### Selection from crystals that contain silicon by density

Calculations with PET-OMat-S in UPET are performed on one candidate at a time to find which of 13 crystals that contain silicon has a density of 3.9 g/cm³, within 0.3 g/cm³. The table below lists the known mean atomic mass of each candidate.

| candidate | structure | mean atomic mass (u) |
|---|---|---|
| Si2GeSnO8 | Pmmm | 31.29 |
| HfCo2NiSi4 | Pm | 58.42 |
| SiC5N8 | R-3m | 14.30 |
| Lu2Ru3Si5 | Ibam | 79.36 |
| SiGe3 | Imm2 | 61.49 |
| BaSrSi4 | I-4m2 | 56.22 |
| HfSi2Ge2C | Imm2 | 65.32 |
| Ti3SiSe8 | C2/m | 66.95 |
| Ir4SiGe3 | Pm | 126.86 |
| Hf2TaSi2 | P4/mbm | 118.82 |
| ZrWSi2Ge2 | C2 | 79.42 |
| SnSiO4 | P2 | 35.13 |
| Fe2CoSi | P4/mmm | 49.68 |

Earlier results for crystals that contain silicon show that those with a higher mean atomic mass mostly have a higher density. This trend was used to guide the choice of candidates.

For SiGe3, the first crystal calculated, the density comes out as 4.5 g/cm³. The result lies above the target. Accordingly, BaSrSi4, whose mean atomic mass of 56.22 u is lower, is calculated next and gives 3.8 g/cm³. The target of 3.9 g/cm³ is reached within the tolerance, and the search was completed after two runs with this crystal.